The question considered here is which of 12 crystals that contain magnesium has a band gap of 1.111 eV, within 0.100 eV. The band gap is calculated for one candidate at a time with LDA in FLEUR. Structural relaxation preceded these calculations and was carried out with PBE. The following table gives the mean atomic mass of every candidate, which is available beforehand:

| candidate | structure | mean atomic mass (u) |
|---|---|---|
| MgIn3Pt2 | R3m | 126.49 |
| Mg3In3Si2 | Pm | 59.19 |
| MgCo4Ge | P-6m2 | 55.44 |
| MgZnO2 | Pmn2_1 | 30.42 |
| MgCd4O5 | R3m | 55.39 |
| LiMgN | half-Heusler | 15.08 |
| MgZnHg2O4 | Pmmm | 69.36 |
| Mg2PBr | P3m1 | 39.87 |
| MgZnO2 | R3m | 30.42 |
| Mg2PbP2 | P-4m2 | 63.55 |
| MgF2 | Pbcn | 20.77 |
| Mg3ZnO4 | Pm-3m | 25.29 |

Within crystals that contain magnesium, earlier calculations show that a smaller band gap mostly accompanies a higher mean atomic mass. Candidates are chosen with this in mind.

MgZnHg2O4 is calculated first and gives 0.000 eV.

This is too low, so a crystal with a lower mean atomic mass is taken next: MgCd4O5, whose mean atomic mass is 55.39 u. It gives 0.000 eV.

A lower mean atomic mass is called for, as the last value was too low. For Mg2PBr, with a mean atomic mass of 39.87 u, the calculation gives 1.601 eV.

The search ends without a match. From the results so far and the rule that guided the search, the wanted crystal should have a mean atomic mass between 39.87 u and 55.39 u. None of the untried candidates falls in that range. The closest result was that of Mg2PBr, at 1.601 eV.